Searching sheets that contain iodine for a target electron affinity

Target: an electron affinity of 4.67 eV ± 0.08 eV, sought among 12 sheets that contain iodine. Each candidate is a separate rev-vdW-DF2 calculation in VASP 6.6.1. Previous calculations supply the band gap of each candidate, shown in the table that follows.

| candidate | form | band gap (eV) |
|---|---|---|
| TiMnI6 | single layer | 0.342 |
| BiSbS2I2 | 2 layers | 1.506 |
| ZrI2 | single layer | 0.449 |
| MgZnI4 | 2 layers | 1.923 |
| MnI2 | 3 layers | 0.867 |
| Na2ReI6 | single layer | 0.849 |
| InI | 2 layers | 1.751 |
| CdI2 | single layer | 2.343 |
| PbI2 | single layer | 2.529 |
| Mg3ICl5 | 2 layers | 4.692 |
| NiI2 | single layer | 0.161 |
| Ge2IN | 2 layers | 0.830 |

For sheets that contain iodine, earlier results link a larger band gap to a smaller electron affinity in most cases, so candidates were chosen with this in mind. The first candidate is MgZnI4, with an electron affinity of 4.45 eV. Too low. Moving to a smaller band gap, the search takes BiSbS2I2, at 1.506 eV, which returns 4.26 eV. Contrary to the rule of thumb, BiSbS2I2 ended up further from the target. Evidently band gap is not all that counts. The search goes on. To bring the value up, a candidate with a smaller band gap is needed. MnI2, whose band gap is 0.867 eV, gives 4.63 eV. This crystal is therefore the one sought, and the search ends here.